## Search for a target minimum direct gap among crystals that contain sulfur

This record addresses the following question: which of 12 crystals that contain sulfur has a minimum direct gap of 1.394 eV, within 0.060 eV? The minimum direct gap is calculated for one candidate at a time with WC in FLEUR. The geometries used here were obtained from an earlier relaxation with PBE. The mean atomic mass, known for all candidates, is given in the table below.

```
candidate  structure  mean atomic mass (u)
Zn2SeS        Pmn2_1                 60.45
Lu2ZnS4       spinel                 77.65
Na2S        P6_3/mmc                 26.01
ZnCdSeS         Pmm2                 72.21
MgCd3SeS3       P3m1                 67.09
Zn5Se3S2       I-4m2                 62.79
ZnS        NiAs type                 48.72
Pb6Se5S         C2/m                139.18
Pb3Te2S        P-3m1                151.48
CuAgS           Cmcm                 67.83
B2TeS2        I4_1md                 42.67
SrMgS2          R-3m                 44.01
```

In earlier results for crystals that contain sulfur, the minimum direct gap was mostly smaller when the mean atomic mass was higher. This tendency is used to select among the candidates.

The first candidate is Pb3Te2S, with a minimum direct gap of 0.647 eV.

Too low, so the search moves to a lower mean atomic mass. Pb6Se5S, with 139.18 u, gives 0.341 eV.

For Pb6Se5S, the value departed from the target against expectation, which indicates that the mean atomic mass is not the only relevant factor. Since the result is below target, Lu2ZnS4 is chosen for its lower mean atomic mass of 77.65 u. It gives 0.577 eV.

This result is too low. A crystal with a lower mean atomic mass is therefore next. This is B2TeS2, with a mean atomic mass of 42.67 u. It gives 1.748 eV.

The straight line through the two most recent results reaches the target at a mean atomic mass of about 53.24 u. ZnS, whose mean atomic mass of 48.72 u is nearest, yields 1.400 eV.

The result is close enough to 1.394 eV, so this is the crystal that was looked for. The search took five runs.